We calculate the volume per atom of Al4NiHg (R-3m) with PBEsol in VASP 6.6.1 at several values of the biaxial strain in the (0001) plane until it equals 16.950 Å³ within 0.020 Å³. The calculations can be run at -3, -2, -1 and 0 % and at no other setting.

Start at 0 %, which gives 17.289 Å³. Because stretching a crystal usually gives it more volume, a value that is too high calls for -1 %. Result: 17.121 Å³. The last two runs, joined by a straight line, point to about -2.0 %. At -2 %, the closest available, the result is 16.963 Å³. This matches 16.950 Å³ within the tolerance. The search ends after three runs.